We search 11 crystals that contain silicon for one whose effective hole mass equals 2.38 mₑ within 0.10 mₑ. Each candidate requires a calculation with revTPSS, carried out in VASP 6.6.1. The calculations use structures that had previously been relaxed with r2SCAN.

Earlier calculations give the band gap for each candidate, as shown below.

| candidate | structure | band gap (eV) |
|---|---|---|
| HfSi3O8 | C2/m | 3.6 |
| NbAlSiGeO8 | I-4m2 | 3.4 |
| Si2GeSnO8 | P3 | 3.7 |
| ZrSiC2 | P3m1 | 0.3 |
| Si7Ge3 | Imm2 | 0.4 |
| Cd2SiH2O5 | Imm2 | 2.4 |
| SnSiO4 | P321 | 2.6 |
| Zn4SiGeSn2N8 | P1 | 1.2 |
| YNbSiGeO8 | I-4m2 | 2.9 |
| Zn2SiSnN4 | Pc | 1.5 |
| Si2GePbO8 | P3 | 2.1 |

In earlier results for crystals that contain silicon, the band gap and the effective hole mass mostly rise together: a larger band gap goes with a larger effective hole mass. This is used to select the next candidate.

1. The first candidate is Si7Ge3, and its effective hole mass comes out as 0.19 mₑ.
2. Too low. We move to a larger band gap and take YNbSiGeO8, whose band gap is 2.9 eV. The result is 3.06 mₑ.
3. From the last two results, a linear estimate places the target near a band gap of 2.3 eV. Cd2SiH2O5, with 2.4 eV, is the nearest candidate left and gives 2.41 mₑ.

Since this is within the tolerance, this crystal is the one that was looked for.